**Search over share of Se replaced by S for a specified volume per atom of Y4P2Se3 (P-43m)**

The task is to find the share of Se replaced by S at which the volume per atom of Y4P2Se3 (P-43m) reaches 29.6 Å³, to within 0.1 Å³. Calculations with PET-MAD-S 1.6 in UPET are used to answer it. Calculations can only be run at the following settings: 0, 33.3, 66.7 and 100 %.

The first run, at 33.3 %, gives 31.1 Å³. That is too high. To establish the direction, a second run at 0 % was made, giving 32.0 Å³. A straight line through the last two runs reaches the target at about 89 %. The nearest available setting is 100 %, which gives 29.6 Å³. The result is within tolerance of the target of 29.6 Å³, and the search closes here.